### A search of crystals of space group P-6m2 that contain bismuth by Young's modulus

The goal is to find which of 10 crystals of space group P-6m2 that contain bismuth has a Young's modulus of 51.1 GPa, within 3.0 GPa. The Young's modulus is calculated with PET-OMat-S in UPET, one candidate at a time.

Earlier calculations provide the volume per atom of all candidates. These values are listed below.

```
candidate,volume per atom (Å³)
InNi3Bi,16.698
Cr2BiSb,21.758
Eu3BiP,39.957
Ni2BiAs,17.076
Mn6GaBi,13.742
Mn3GaFe3Bi,13.681
Cu2SnBi,20.563
Na6BiP,27.823
Co2BiP,15.595
Cu2BiSb,20.768
```

We use a trend to guide the search. For crystals of space group P-6m2 that contain bismuth, earlier results link a larger volume per atom to a lower Young's modulus in most cases.

I started with InNi3Bi. The calculation gives 100.6 GPa. Since the value is too high, the search moves to a larger volume per atom. The next candidate is Na6BiP, with 27.823 Å³. It gives 25.0 GPa. The last two results define a straight line. On this line, the target lies at a volume per atom of about 23.982 Å³. The next candidate is Cr2BiSb, with 21.758 Å³. It gives 93.6 GPa. After three runs, no matching crystal was found. The search rule and the earlier results set the expected volume per atom between 21.758 Å³ and 27.823 Å³. However, no untried candidate has a volume per atom in this interval. The nearest result belongs to Na6BiP, with a value of 25.0 GPa.